Among 11 crystals of three elements, we look for one whose maximum zone-centre phonon frequency without LO shift is 732.70 cm⁻¹, to within 20.00 cm⁻¹. Each candidate is calculated separately with SevenNet-l3i5, using SevenNet.

Earlier calculations provide the mean nearest-neighbour distance of every candidate, which we collect here.

| candidate | structure | mean nearest-neighbour distance (Å) |
|---|---|---|
| Ge2SnO6 | C2 | 1.786 |
| SiSn2Pb | R3m | 2.708 |
| Ti6PdIr | P-6m2 | 2.808 |
| YAgO2 | R-3m | 2.142 |
| Mn3Ni3Sn2 | Amm2 | 2.506 |
| LiHg3O2 | R-3m | 2.041 |
| HfMo2C3 | P-3m1 | 2.211 |
| Fe2NiSn | F-43m | 2.599 |
| Rh3OsB8 | Amm2 | 1.977 |
| MgAg4Ge | P-6m2 | 2.754 |
| VGaC2 | P3m1 | 1.957 |

To choose among the candidates, we use a trend seen in earlier results for crystals of three elements: those with a larger mean nearest-neighbour distance mostly show a lower maximum zone-centre phonon frequency without LO shift.

We start the search with YAgO2 and obtain 568.70 cm⁻¹. This is too low, so we turn to a crystal with a smaller mean nearest-neighbour distance: VGaC2, whose mean nearest-neighbour distance is 1.957 Å. It gives 779.83 cm⁻¹. From a linear estimate based on the last two runs, the target should lie at a mean nearest-neighbour distance near 1.998 Å. The closest candidate left is Rh3OsB8, with 1.977 Å. Its result is 830.38 cm⁻¹. Against our rule of thumb, Rh3OsB8 takes us away from the target. Other factors besides the mean nearest-neighbour distance must matter, and we proceed with the search. Since the value is too high, the next candidate should have a larger mean nearest-neighbour distance. We take LiHg3O2, with 2.041 Å, which gives 744.28 cm⁻¹. This is close enough to the target, so we have found the crystal in question.